For WSi2 (I4/mmm), we searched for the share of Si replaced by Ge at which the density equals 10.561 g/cm³ to within 0.100 g/cm³, using r2SCAN+SOC as implemented in the unnamed plane-wave code. The setting can take only the values 0, 25, 50, 75 and 100 %, and no other values were available for the calculations.

At 100 %, the first calculation yields 12.094 g/cm³. Because the first run was made at an extreme setting and its value came out too high, the search can move in one direction only. With 75 %, the result is 11.598 g/cm³. Fitting a straight line to the last two points gives an estimate of about 23 %. The next run is at the nearest available setting, 25 %, and gives 10.510 g/cm³. With 10.510 g/cm³ at 25 %, the target is met, after three runs.